# Search over shear strain between [001] and [110] for a set minimum direct gap of ZnTe (zinc blende)

Goal for ZnTe (zinc blende): find the shear strain between [001] and [110] that gives a minimum direct gap of 2.321 eV, to within 0.009 eV. Runs are done in VASP at the DD-r2SCANH level. Geometries come from an earlier relaxation with r2SCAN. Calculations are limited to 0, +1.5, +3 and +4.5 %.

The first setting tried is 0 %, which gives 2.496 eV.

First run used the outermost setting, and the value was too high. That leaves settings on one side only. Next: +1.5 %, which gives 2.444 eV.

The last two runs, joined by a straight line, put the target near +5.0 %. Next is +4.5 %, the nearest available, with 2.322 eV.

Close enough to 2.321 eV. Stopped after three runs.